Sought is the crystal among 9 crystals of space group P1 with a band gap of 1.779 eV, within 0.100 eV. The band gap is calculated one candidate at a time with r2SCAN in GPAW 26.7.0. The following table gives the mean atomic mass of each candidate, known in advance.

| candidate | mean atomic mass (u) |
|---|---|
| WMoS3O | 65 |
| Mg3ZnSi2Sn2O12 | 31 |
| Al2GaInSb4 | 91 |
| Cu4SiGeS6 | 46 |
| Ga2TeSe2 | 85 |
| Si3Ge2SnPb2C4 | 68 |
| SiGeS3O | 35 |
| Zn3Cd2HgS6 | 68 |
| Sr3CaIn2Pd4 | 96 |

In choosing among the candidates, use is made of the observation that, for crystals of space group P1, a higher mean atomic mass mostly goes with a smaller band gap. First, Si3Ge2SnPb2C4 is calculated. Its band gap is 0.000 eV. The result is too low. SiGeS3O, whose mean atomic mass is lower at 35 u, follows and gives 3.159 eV. A linear estimate from the last two results places the target near a mean atomic mass of 49 u. The closest remaining candidate, Cu4SiGeS6 at 46 u, yields 0.771 eV. The search was ended without a match. From the results obtained and the rule applied in the search, the wanted crystal is expected to have a mean atomic mass between 35 u and 46 u, but none of the untried candidates falls in this range. The closest value was found for Cu4SiGeS6, at 0.771 eV.